A crystal with a target mean nearest-neighbour distance among crystals of space group R3m

A mean nearest-neighbour distance of 2.05 Å, within 0.03 Å, is the target. The 15 candidates are crystals of space group R3m, and each is calculated individually with PBE in Quantum ESPRESSO 7.5. The following table lists the mean atomic mass, which is known for every candidate.

| candidate | mean atomic mass (u) |
|---|---|
| SnPb4Te4Se | 153.7 |
| Si3Ge5Pb2 | 86.2 |
| AgInTe2 | 119.5 |
| KIO3 | 42.8 |
| KScPBr | 48.7 |
| Ti2NbN2 | 43.3 |
| Co2NiRu2Si10 | 44.0 |
| InBSbP | 69.6 |
| Be3CdSe3S | 51.1 |
| In5Sb4As | 113.6 |
| Si3C | 24.1 |
| AlInAsN | 57.7 |
| Ti2Cu2Ag | 66.1 |
| ZrSiGeC | 51.0 |
| Zn2SeS | 60.4 |

For crystals of space group R3m, earlier results link mean atomic mass and mean nearest-neighbour distance. Those with a higher mean atomic mass mostly have a larger mean nearest-neighbour distance. This relation guides the choice.

The first candidate, AlInAsN, gives 2.16 Å. The result is above the target. The next candidate, KScPBr, has a lower mean atomic mass of 48.7 u and gives 2.85 Å. The result for KScPBr moved away from the target, against the rule of thumb. The mean atomic mass is therefore not all that counts. Since the result is too high, KIO3 is chosen next for its lower mean atomic mass of 42.8 u. It yields 2.06 Å. This value is within the tolerance. The search thus ends after three runs with this crystal.